The volume per atom of AlIn5N6 (P3m1) depends on the biaxial strain in the (0001) plane. Target: 14.775 Å³, tolerance 0.030 Å³. Each run is a PBEsol+D3 calculation in SIESTA 5.4.2. We can run at -1.5, -0.75, 0, +0.75 and +1.5 % and at no other setting.

Start at −1.5 %. Result: 14.498 Å³. The value so far is too low. Since stretching a crystal usually gives it more volume, the next setting is −0.75 %. It gives 14.641 Å³. A linear estimate puts the target near −0.05 %. The run at 0 %, the nearest available, gives 14.788 Å³. That meets the target of 14.775 Å³ within the tolerance. No further runs are needed.